From 11 point defects in crystals that contain nitrogen, a crystal is to be identified whose defect formation energy is 3.69 eV, within 0.30 eV. The defect formation energy is obtained one candidate at a time from PET-OMat-S calculations in UPET 0.3.1. The table below lists the outward shift of the neighbours of each candidate, as obtained in earlier calculations.

| candidate | crystal structure | defect | mean outward shift of neighbours (Å) |
|---|---|---|---|
| Si3Ge3N8 | P-6 | N vacancy (next to 3 Si), cell of 27 atoms | -0.04 |
| Zr2Hf3N5 | R-3m | Hf-on-Zr antisite, cell of 30 atoms | -0.04 |
| ZnSiN2 | P3m1 | Zn vacancy, cell of 35 atoms | 0.06 |
| ScGaN2 | R-3m | N-on-Ga antisite, cell of 28 atoms | 0.11 |
| ScAlGaN3 | P3m1 | Ga vacancy, cell of 23 atoms | 0.10 |
| ZrHfCN | P4/mmm | N vacancy, cell of 31 atoms | 0.07 |
| Ge5SnN8 | Pm | Ge vacancy (site 4 of 5), cell of 27 atoms | 0.08 |
| WMoN2 | P3m1 | N vacancy (site 1 of 4), cell of 31 atoms | -0.04 |
| Sc2AlIn2N5 | C2/m | N vacancy (next to 2 In and 4 Sc), cell of 29 atoms | -0.01 |
| HfTiN2 | Pmmn | N vacancy (next to 2 Hf and 4 Ti), cell of 31 atoms | 0.08 |
| Ge2SiN4 | I-42d | Si vacancy, cell of 27 atoms | 0.09 |

Since earlier results for point defects in crystals that contain nitrogen show that a larger outward shift of the neighbours mostly accompanies a higher defect formation energy, this relation serves as a guide in choosing among the candidates.

The first candidate is the Zn vacancy in ZnSiN2, whose defect formation energy comes out as 3.35 eV. Since the value is too low, a candidate with a larger outward shift of the neighbours is chosen, namely the N vacancy in ZrHfCN (0.07 Å). The calculation gives 3.65 eV. This crystal is therefore the one sought, and the search ends.